Matching a target effective electron mass within crystals that contain nitrogen

The question is which of 9 crystals that contain nitrogen reaches an effective electron mass of 0.552 mₑ, within 0.020 mₑ. Each candidate is calculated in turn, with PBEsol in VASP 6.6.1. These calculations start from structures relaxed with another method, PBE.

The candidates and their minimum direct gap, as known from earlier calculations, are as follows.

<table>
<tr><th>candidate</th><th>minimum direct gap (eV)</th></tr>
<tr><td>ScAl2InN4 (R3m)</td><td>2.4</td></tr>
<tr><td>Sc2AlGaN4 (Pmm2)</td><td>1.8</td></tr>
<tr><td>Hf3Si3N8 (R-3m)</td><td>1.8</td></tr>
<tr><td>AlGa4InN6 (Cm)</td><td>1.5</td></tr>
<tr><td>Si3Ge3N8 (Imm2)</td><td>2.0</td></tr>
<tr><td>YAl2InN4 (P-42m)</td><td>1.7</td></tr>
<tr><td>Sc3InN4 (R-3m)</td><td>1.6</td></tr>
<tr><td>Ge3Sn3N8 (Pm)</td><td>0.5</td></tr>
<tr><td>Sc4InN5 (C2/m)</td><td>1.3</td></tr>
</table>

Earlier data on crystals that contain nitrogen: minimum direct gap and effective electron mass mostly rise together. So a larger minimum direct gap points to a larger effective electron mass. This guides the selection.

Start with Si3Ge3N8. The run gives 0.377 mₑ. The result is too low. Next is a crystal with a larger minimum direct gap: ScAl2InN4, with 2.4 eV. It gives 0.553 mₑ. The result is within the tolerance. This crystal is the answer. The search took two runs.